Goal: among 8 crystals with the rutile structure that contain oxygen, one with a shear modulus of 107.3 GPa, within 2.0 GPa. I run PET-MAD-S 1.6 in UPET on the candidates one after the other. From earlier calculations I already have the mean nearest-neighbour distance of each candidate:

```
candidate  mean nearest-neighbour distance (Å)
SnO2                                      2.06
RuO2                                      1.94
NbO2                                      2.01
WO2                                       1.96
HfO2                                      2.08
GeO2                                      1.88
SiO2                                      1.76
TiO2                                      1.95
```

Earlier results for crystals with the rutile structure that contain oxygen show that those with a larger mean nearest-neighbour distance mostly have a lower shear modulus. I use this to choose the next candidate.

I started with SnO2 and got 98.5 GPa. The result is below the target, so I picked NbO2, with a smaller mean nearest-neighbour distance of 2.01 Å. Result: 47.9 GPa. The result for NbO2 moved away from the target, against the rule of thumb, so the mean nearest-neighbour distance is not all that counts. To bring the value up I chose GeO2, whose mean nearest-neighbour distance of 1.88 Å is smaller. Its result is 147.1 GPa. By a straight line through the last two points, the target lies at a mean nearest-neighbour distance of about 1.93 Å. Of the candidates left, RuO2 is closest with 1.94 Å. It gives 108.6 GPa. That matches 107.3 GPa within tolerance, so I have my crystal.